Calculations with PBEsol in the unnamed code are used to find which of 10 crystals of space group I-4m2 reaches a Fermi velocity of 3.522 ×10⁵ m/s, within 0.400 ×10⁵ m/s. We go through the candidates one by one.

For every candidate, the volume per atom is already known from earlier calculations. Here they are.

```
candidate  volume per atom (Å³)
SnBi                       30.0
TiGaAgRu                   14.8
NiPtSi                     13.7
SiSn                       21.0
AlCoNiCu                   11.2
TiCuAgRu                   14.0
TaGe                       17.5
TiAl2Ag                    16.0
InSb                       26.7
InAgAu2                    17.8
```

A trend from earlier results guides the choice. Among crystals of space group I-4m2, those whose volume per atom is larger mostly have a Fermi velocity that is higher.

Our first calculation is for TiCuAgRu. The Fermi velocity is 3.020 ×10⁵ m/s. That is too low, so next we pick a crystal with a larger volume per atom: TiAl2Ag, at 16.0 Å³. It gives 3.801 ×10⁵ m/s. The calculation for TiAl2Ag gives 3.801 ×10⁵ m/s, which is close enough. This is the answer.